LAK calculations in VASP are used to find the biaxial strain in the (0001) plane that gives MgZnO2 (P3m1) a mean nearest-neighbour distance of 1.9676 Å. A result within 0.0020 Å counts as a match. The choice of setting is limited to -2, -1, 0, +1 and +2 %.

At 0 %, the first result is 1.9826 Å. A value that is too high calls for a change of setting. It is known that stretching a crystal usually moves its atoms apart. This points to -2 %. With -2 %, the value is 1.9670 Å.

That is within the allowed distance from 1.9676 Å. The search is complete. Interpolation between the runs puts an exact value of 1.9676 Å at about -1.92 %.